**How the minimum direct gap of SrGa2Se4 (Cccm) depends on biaxial strain in the (010) plane: status of the search**

I am looking for the biaxial strain in the (010) plane at which the minimum direct gap of SrGa2Se4 (Cccm) comes to 2.37 eV (within 0.01 eV), using r2SCAN in VASP. Runs are possible only at -1.2, 0, +1.2 and +2.4 %, so the answer has to come from these settings.

I started at 0 %, which gives 2.31 eV. This is too low. One run does not tell me which direction to go, so I made a second run at +2.4 %, which gives 2.41 eV.

From a straight line through the two most recent points, the target should be near +1.4 %. Running at +1.2 %, the closest available setting, gives 2.36 eV. This meets the target within the tolerance, so I concluded the search after three runs.

Below is the full list of my runs up to this point, given in the order I ran them.

```json
[
  {"strain (%)": 0, "minimum direct gap (eV)": 2.31},
  {"strain (%)": 2.4, "minimum direct gap (eV)": 2.41},
  {"strain (%)": 1.2, "minimum direct gap (eV)": 2.36}
]
```